Target: a volume per atom of 16.89 Å³ for SnGeSiC (P3m1), within 0.10 Å³. Setting: pressure. Method: PBEsol in VASP 6.6.1. Calculations are available only at 0, 4, 8, 12 and 16 GPa.

Run one uses 0 GPa and gives 18.25 Å³.

The value so far is too high. Since pressure lowers the volume per atom, the next run uses 4 GPa. It gives 17.51 Å³.

A straight line through the last two runs reaches the target at about 7.4 GPa. The nearest available setting is 8 GPa. It gives 16.91 Å³.

The result lies within the tolerance. The search ends after three runs.